This entry finds the share of Se replaced by P at which the maximum atomic spin moment of ThMnSe3 (Cmcm) reaches 3.89 μB, within 0.02 μB. Calculations with PBEsol in the unnamed plane-wave code supply each value. Runs are possible at 0, 5.56, 8.33 and 16.67 % only.

The first run, at 16.67 %, gives 3.61 μB.

The first result, from a setting at the end of the range, lies below the target. The remaining settings all lie on one side, and the search picks 5.56 % from them. This run returns 3.89 μB. This lies within the tolerance, so the search stops here.